The pressure at which the change in volume per atom of HfTi4N5 (Immm) reaches −5.2 %, within 0.2 %, is sought here by calculations with PBE in VASP. The settings considered here are restricted to 4, 8, 12 and 16 GPa.

A first calculation at 4 GPa gives −1.4 %. The first calculation used the setting at one end of the range and gave a value above the target. The search was accordingly restricted to the remaining side, where 12 GPa yielded −4.0 %. A linear estimate from the last two runs places the target near 15.7 GPa. The closest setting available is 16 GPa, and it yields −5.2 %. The result is therefore sufficiently close to the target of −5.2 %, and no further runs were needed.

The following table gathers every run reported here, in order of execution.

```
pressure (GPa)  change in volume (%)
4                               −1.4
12                              −4.0
16                              −5.2
```